For Be (hcp), the pressure is sought at which the volume per atom equals 7.664 Å³ to within 0.020 Å³. The volume per atom is calculated with PBEsol using VASP. The accessible settings are limited to 0, 1.5, 3, 4.5 and 6 GPa, and the answer is therefore confined to these values.

The series began at 4.5 GPa, with a result of 7.589 Å³. Given that pressure lowers the volume per atom, a value that is too low indicates on which side the next setting should lie. Accordingly, 1.5 GPa was chosen and gave 7.761 Å³. According to a linear estimate based on the last two runs, the target lies at about 3.2 GPa. The nearest possible setting is 3 GPa, and it gave 7.673 Å³. The target is thus met within the tolerance, and the search concludes.

The table below records each of these runs in the sequence in which it was performed.

\begin{tabular}{lr}
\hline
pressure (GPa) & volume per atom (Å³) \\
\hline
4.5 & 7.589 \\
1.5 & 7.761 \\
3 & 7.673 \\
\hline
\end{tabular}